### Finding the share of Al replaced by In that gives AlN (wurtzite) a chosen band gap

Let us ask at what share of Al replaced by In the band gap of AlN (wurtzite) equals 0.194 eV, allowing a tolerance of 0.090 eV. The answer comes from calculations with PBE, made in ABINIT. Only a discrete set of settings can be examined here, namely 0, 25, 50, 75 and 100 %.

The search starts at 25 %, where the calculation gives 1.413 eV. The value is too high. Since one run alone does not show which way to go, we make a second at 0 %, which gives 4.004 eV. Turning round after a step in the wrong direction, we try 50 % and find 0.940 eV. We moved the right way, though not far enough, and so continue to 75 %, which yields 0.232 eV. This is close enough to the target, and no further run is needed.